# Controlling the density of BeTe (NiAs type) with the pressure

The question is at which pressure the density of BeTe (NiAs type) reaches 6.4 g/cm³, within 0.1 g/cm³. I answered it with PBEsol calculations in Quantum ESPRESSO. Only 0, 5, 10 and 20 GPa are available as settings for the runs.

I started at 0 GPa, which gives 6.1 g/cm³. So far the value is too low. The next setting follows from the fact that pressure raises the density, which points to 10 GPa. Its result is 6.8 g/cm³. Linearly, the last two runs point to about 4.3 GPa. The nearest setting is 5 GPa, and the calculation there gives 6.4 g/cm³. With this result inside the tolerance, the search is complete after three runs.